The goal is a longitudinal speed of sound of 6.053 km/s, within 0.100 km/s, found among 11 crystals of two elements. The longitudinal speed of sound of each candidate is calculated in turn with PET-OMAD-S in UPET 0.3.1.

Earlier calculations give the mean nearest-neighbour distance for each candidate:

| candidate | mean nearest-neighbour distance (Å) |
|---|---|
| VSe (WC type) | 2.479 |
| MgAg (CsCl type) | 2.841 |
| BeO (zinc blende) | 1.646 |
| Hf3Pt4 (I4/mmm) | 2.729 |
| SnSe (rock salt) | 2.973 |
| HgSe (wurtzite) | 2.655 |
| AlRh (CsCl type) | 2.572 |
| ZnTe (zinc blende) | 2.630 |
| TaMo3 (Fm-3m) | 2.738 |
| Ti5S4 (I4/m) | 2.436 |
| PdTe (NiAs type) | 2.788 |

We can use a trend seen before in crystals of two elements: a larger mean nearest-neighbour distance mostly comes with a lower longitudinal speed of sound. It points to the next candidate. The search opens with Ti5S4, whose longitudinal speed of sound is 6.510 km/s. Since the result is too high, we turn to VSe, which has a larger mean nearest-neighbour distance (2.479 Å). It gives 6.110 km/s. That fits the target of 6.053 km/s. The crystal is found after two runs.